## Adjustment of biaxial strain in the (110) plane to set the in-plane stress of ZrHf2NbO8 (P-4m2)

The aim was to find the biaxial strain in the (110) plane at which the in-plane stress of ZrHf2NbO8 (P-4m2) reached -4.664 GPa, within 0.400 GPa. This was answered with PBEsol calculations in VASP. Runs were possible only at the following settings: -1, -0.5, +0.5 and +1 %.

The run at +0.5 % came first and gave 2.037 GPa. With the value so far too high, the search moved to the side indicated by the physics, because more stretching needs more tensile stress. The run at -1 % gave -4.519 GPa. The value lay within the tolerance, which ended the search.